Using VASP 6.6.1 with PBEsol, several runs were made to find the biaxial strain in the (0001) plane at which ZnS (P6_3mc) has a lattice thermal conductivity at 300 K of 25 W/(m K), allowing a difference of 1 W/(m K). Calculations can only be carried out at the following settings: 0, +1.2, +2.4 and +3.6 %.

At 0 %, the first calculation gives 34 W/(m K). Since the first result was too high and it came from the setting at the very end of the range, the search had to move in the only direction left. This led to +1.2 %, which gave 31 W/(m K).

From the last two runs, a straight line would reach the target near +3.6 %. Since the nearest available setting is +3.6 %, the next run uses it and gives 19 W/(m K). Drawing a straight line through the last two results puts the target at about +2.4 %. The closest available setting is +2.4 %, and there the value is 25 W/(m K). This is within the tolerance of the target, so the search ends here.